# Matching a target density within crystals with the cubic Laves structure

Sought is a crystal among 13 crystals with the cubic Laves structure whose density lies within 0.300 g/cm³ of 5.040 g/cm³. Calculations use PBE in the unnamed code, one candidate after another.

Known in advance is the mean atomic mass of every candidate:

```
candidate  mean atomic mass (u)
In2As                     101.5
Cd2I                      117.2
Ca2W                       88.0
Au2Pd                     166.8
LiGa2                      48.8
Zn2W                      104.9
YTl2                      165.9
Au2Ge                     155.5
Cd2As                      99.9
BaV2                       79.7
Zr2Nb                      91.8
Si2Se                      45.0
Sc2Ta                      90.3
```

Since earlier results for crystals with the cubic Laves structure mostly pair a higher mean atomic mass with a higher density, this trend directs the search.

1. The first candidate is Cd2As, with a density of 7.361 g/cm³.
2. To bring the value down, BaV2 is taken next, since its mean atomic mass is lower (79.7 u). The result is 6.341 g/cm³.
3. The straight line through the last two points meets the target at a mean atomic mass near 53.9 u. The candidate closest to this is LiGa2 (48.8 u): 4.406 g/cm³.

Answer: none of the remaining candidates. To reach the target of 5.040 g/cm³, the wanted crystal would need a mean atomic mass from 48.8 u to 79.7 u, judging by the results so far and the rule used in the search. No untried candidate lies in that range. The nearest result came from LiGa2, at 4.406 g/cm³.